This section describes a search for the biaxial strain in the (001) plane at which the calculated strain normal to the plane of W3MoS8 (Imm2) equals -0.24 % within 0.04 %. All runs used GFN1-xTB as implemented in tblite. Runs are available at -1.6, -0.8, +0.8 and +1.6 % and at no other settings.

A calculation at +1.6 % gives a value of -0.43 %. Because a crystal that is stretched in a plane usually gets thinner across it, a result that is too low points towards +0.8 %. The calculation at that setting gives -0.22 %. This lies within the tolerance, and the search ends here.